# Adjusting biaxial strain in the (11-20) plane to reach a target volume per atom in Ti7C3N4 (R3m)

This search finds the biaxial strain in the (11-20) plane that brings the volume per atom of Ti7C3N4 (R3m) to 9.87 Å³, with a tolerance of 0.02 Å³. All runs were done with r2SCAN in the unnamed plane-wave code. Keep in mind that the calculations are available at -1.5, -0.75, 0, +0.75 and +1.5 % and at no other settings.

The first run, at 0 %, gives 9.76 Å³.

The current value is too low, and stretching a crystal usually gives it more volume. This points to +1.5 % as the next setting. The run gives 9.97 Å³.

Fitting a straight line to the last two runs gives about +0.79 %. The nearest available setting, +0.75 %, yields 9.86 Å³.

This falls inside the tolerance, so no further runs are needed. In total the search took three runs.